### Selection of a crystal with a given substitution energy from a set of point defects in crystals that contain germanium

Calculations with PET-OMat-S in UPET are used to find, among 10 point defects in crystals that contain germanium, a crystal whose substitution energy equals −1.48 eV to within 0.10 eV. Only one candidate is calculated at a time.

The change in volume per atom of each candidate, known from earlier calculations, is listed in the following table.

```
candidate   crystal structure                      defect  change in volume (%)
Be2SiGeP4                 I-4  Sn-doped, cell of 32 atoms                  2.44
Si6Ge5C                    Cm  Ga-doped, cell of 36 atoms                  0.59
Si2GeSn                  P3m1  Ga-doped, cell of 36 atoms                  0.36
ZrSi2Ge3N8               Imm2  Bi-doped, cell of 28 atoms                  4.50
ZrHfGe2O8                 I-4  Al-doped, cell of 24 atoms                 −0.12
Si2GeC                   P3m1   N-doped, cell of 36 atoms                  0.59
SiGeSnN4                   Pm  Sb-doped, cell of 28 atoms                  2.11
W4Si5Ge3                 Amm2  Sn-doped, cell of 24 atoms                  2.11
CdGeP2                  I-42d   S-doped, cell of 32 atoms                  0.52
CuGe2As3                   Cc  Si-doped, cell of 36 atoms                 −0.66
```

Earlier results for point defects in crystals that contain germanium show that those with a larger change in volume per atom mostly have a higher substitution energy. This was used to guide the choice of candidates.

1. The search is started with Sn-doped Be2SiGeP4, which gives 2.30 eV.
2. This result is too high, so a crystal with a smaller change in volume per atom is taken next: Al-doped ZrHfGe2O8, with a change in volume per atom of −0.12 %. It gives −1.44 eV.

This is within the tolerance of the target, −1.48 eV, and this crystal is therefore identified as the one sought. The search ended after two runs.